Finding the strain along [0001] under uniaxial stress that gives SiSn2Pb (R3m) a chosen density

Our target is a density of 6.056 g/cm³ for SiSn2Pb (R3m), with a tolerance of 0.007 g/cm³. The setting we vary is the strain along [0001] under uniaxial stress, and each run uses r2SCAN in VASP. Calculations are available only at the following settings: -2, -1, 0, +1 and +2 %.

The first run, at 0 %, gives 5.999 g/cm³. The next run uses −2 %. It was chosen because the value so far is too low and because stretching a crystal usually lowers its density. The result is 6.070 g/cm³. The target is bracketed by the runs at −2 % and 0 %. A run at −1 %, in between, gives 6.035 g/cm³. No available setting meets the tolerance. The neighbouring settings −2 % and −1 % bracket the target of 6.056 g/cm³, yet both miss it. Of these, −2 % comes closest with 6.070 g/cm³. Interpolating linearly between their results puts the target at about −1.6 %.

The table below lists every run described above, in the order in which it was made.

```json
[
  {"strain (%)": 0, "density (g/cm³)": 5.999},
  {"strain (%)": -2, "density (g/cm³)": 6.070},
  {"strain (%)": -1, "density (g/cm³)": 6.035}
]
```